## A crystal with a chosen minimum direct gap from among crystals that contain aluminium

This search covers 11 crystals that contain aluminium and targets a minimum direct gap of 3.224 eV within 0.100 eV. The minimum direct gap is calculated for each candidate in turn, with PBE+D3 in CP2K. Earlier calculations give the volume per atom of each candidate, listed below.

| candidate | structure | volume per atom (Å³) |
|---|---|---|
| AlNO4 | I-4 | 11.02 |
| Al2GaInN4 | I-4 | 11.98 |
| CaAlSiH | P3m1 | 17.08 |
| AlGa2As3 | Imm2 | 23.27 |
| AlGaCu2O4 | P2/m | 10.71 |
| Al3SbP2 | I-4m2 | 23.35 |
| Al2InP2N | I-4m2 | 17.84 |
| Al4Sb3P | R3m | 27.41 |
| AlAgO2 | R-3m | 11.14 |
| AlGa3O6 | R3 | 9.68 |
| MgAl2C2 | P-3m1 | 11.34 |

In earlier results for crystals that contain aluminium, candidates with a larger volume per atom were mostly those with a smaller minimum direct gap. This informs which one we try next.

1. Our first calculation, for AlGa2As3, yields 0.762 eV.
2. The value is too low, and Al2GaInN4, having a smaller volume per atom of 11.98 Å³, is therefore examined. It gives 2.085 eV.
3. The result is below the target. Next is AlGaCu2O4, with a smaller volume per atom of 10.71 Å³, giving 1.215 eV.
4. For AlGaCu2O4, the value went the wrong way despite its volume per atom, which shows that other factors matter too. The search goes on. Since the value falls short, we try AlGa3O6, whose volume per atom is smaller at 9.68 Å³. It gives 3.197 eV.

This crystal fits the search, and no further candidates need to be checked.